We want the pressure at which the density of AlGaIn2O6 (R3) comes to 6.640 g/cm³, give or take 0.020 g/cm³. Calculations with PBE in the unnamed code should tell us. The settings available for runs are 0, 2.5, 5, 7.5 and 10 GPa, and only those.

At 0 GPa, the first result is 6.367 g/cm³. So far the result is too low. We know that pressure raises the density, so that points to 5 GPa as the next setting. It gives 6.559 g/cm³. From the last two runs, a linear estimate lands at about 7.1 GPa. The closest setting we can use is 7.5 GPa. Result: 6.649 g/cm³. Close enough to the target of 6.640 g/cm³, so we are done after three runs.

The runs described above are gathered in the following table, listed in the order they were run.

```
pressure (GPa)  density (g/cm³)
0                         6.367
5                         6.559
7.5                       6.649
```